We want the pressure at which Co3Ni5B4 (Amm2) has a lattice parameter b of 6.994 Å, to within 0.003 Å, and we find it with MACE-MPA-0 calculations in MACE. The possible settings are 0, 2, 4, 6 and 8 GPa. Runs at other values are not an option.

To begin with, a run at 6 GPa gives 6.946 Å.

The value so far is too low. Since pressure usually shortens the lattice parameters, the next setting to try is 2 GPa, which gives 6.976 Å.

Drawing a straight line through the last two results puts the target near -0.4 GPa. We take 0 GPa, the closest setting on offer, and get 6.992 Å.

That is close enough, and the search ends.